Goal: the share of N replaced by As at which the longitudinal speed of sound of AlN (wurtzite) reaches 9.4 km/s, within 0.2 km/s. Calculations use r2SCAN in VASP. Calculations can be done for 0, 16.7, 66.7, 83.3 and 100 % and for no other settings.

The search starts at 83.3 %, which gives 6.4 km/s.

The value lies below the target. A second run at 16.7 % should show the direction. It gives 9.4 km/s. 16.7 % gives 9.4 km/s, which meets the target. Two runs were needed.